## Finding the strain along [001] under uniaxial stress that gives CsErSe4 (P4/nbm) a specified volume per atom

This problem asks for the strain along [001] under uniaxial stress that brings the volume per atom of CsErSe4 (P4/nbm) to 28.465 Å³, within 0.030 Å³. Each run is a PBEsol calculation in the unnamed code. Runs are possible at -1.6, -0.8, 0, +0.8 and +1.6 %, and at no intermediate or other setting.

The first run, at −0.8 %, gives 28.038 Å³.

It is known that stretching a crystal usually gives it more volume. As the value so far is too low, the next setting lies on the side this indicates, and the run at +0.8 % gives 28.329 Å³.

Taking the last two runs and assuming a straight line, the target is expected near +1.55 %. The nearest possible setting is +1.6 %, and it gives 28.479 Å³.

This is within the tolerance, and the search ends here.